Screening crystals of space group Fmm2 for a given band gap

I went looking among 14 crystals of space group Fmm2 for one with a band gap of 6.3 eV (tolerance 0.2 eV), running GPAW 26.7.0 with PBEsol on one candidate after another. I should mention that the geometries were relaxed beforehand with r2SCAN. The table below gives the mean atomic mass of each candidate, known before the search.

| candidate | mean atomic mass (u) |
|---|---|
| Si3Sn | 50.7 |
| Si3SnO8 | 27.6 |
| Si3CO8 | 18.7 |
| Na4Mg2SeS3 | 31.6 |
| Si3GeO8 | 23.7 |
| Al2Ga2SbAs2P | 62.0 |
| SiSn3 | 96.1 |
| Au12Bi3Sb | 194.5 |
| Au12Sn3Sb | 177.6 |
| W3Si5Ge | 85.0 |
| HfSi3O8 | 32.6 |
| CdAg2SnTe2Se2 | 107.5 |
| ZrSi3O8 | 25.3 |
| Al8SbAs4PN2 | 43.5 |

The choice was guided by earlier results on crystals of space group Fmm2: those with a higher mean atomic mass mostly have a smaller band gap. First up was Au12Sn3Sb, at 0.0 eV. Too low. Next I took HfSi3O8, whose mean atomic mass is lower (32.6 u), and got 5.2 eV. That was too low. I tried Si3GeO8 next, with a mean atomic mass of 23.7 u, which is lower, and found 5.1 eV. Si3GeO8 went the wrong way, contrary to what I expected from its mean atomic mass. So mean atomic mass is only part of the picture, and I continued. As the last result was too low, the search moved to a lower mean atomic mass and took Si3CO8 (18.7 u), giving 6.3 eV. So this is the crystal I was looking for, and I stopped after four runs.